Goal: the biaxial strain in the (001) plane where TiSiGe (Fdd2)'s strain normal to the plane comes to 0.399 %, within 0.040 %. Calculations are done with PBE in CP2K 2026.2. The available settings are -1.6, -0.8, +0.8 and +1.6 %, and no others.

The calculation at -0.8 % comes first. It gives 0.183 %. The current value is too low. Physics tells us that a crystal that is stretched in a plane usually gets thinner across it. This points to -1.6 %, which gives 0.392 %. The value lies within the tolerance, so we stop.